Point defects in crystals that contain nitrogen: selection by change in volume per atom

Candidates are drawn from 11 point defects in crystals that contain nitrogen, and for each in turn the change in volume per atom is calculated with PET-MAD-S 1.6 in UPET. The aim is a value of 9.724 %, within 0.200 %.

Earlier calculations give the distance to the site's neighbours of every candidate, as set out in the following table.

| candidate | crystal structure | defect | mean distance to neighbours (Å) |
|---|---|---|---|
| HfTiCN | R3m | S-doped, cell of 28 atoms | 2.423 |
| ZrHfTi2N4 | I4/mmm | Mo-doped, cell of 32 atoms | 2.196 |
| Ti2Nb3N5 | P-6m2 | 25% Hf | 2.259 |
| Zr2HfCN2 | P-3m1 | P-doped, cell of 24 atoms | 2.444 |
| InN | rock salt | Sb-doped, cell of 32 atoms | 2.202 |
| YSc5N6 | P2/m | In-doped, cell of 24 atoms | 2.304 |
| Hf2CN | R-3m | 25% P | 2.428 |
| Zr3TiN4 | P4/mmm | Hf-doped, +0.75% biaxial strain in the (001) plane, cell of 32 atoms | 2.260 |
| ZrAlMoN3 | I4mm | 6.67% S | 2.417 |
| ZrTa2N3 | P-6m2 | 16.7% Cl | 2.841 |
| WMoN2 | P6_3/mmc | Sb-doped, cell of 32 atoms | 2.339 |

Within point defects in crystals that contain nitrogen, earlier work shows that a larger change in volume per atom is mostly found together with a larger distance to the site's neighbours, and candidates are chosen accordingly.

For Hf2CN with 25% P, the first candidate, the change in volume per atom comes out at 5.201 %. With the result below the target, ZrTa2N3 with 16.7% Cl follows, having a distance to the site's neighbours of 2.841 Å, which is larger. Its result is 9.602 %. With the target of 9.724 % met within the tolerance, the search ends here, after two runs, with this crystal.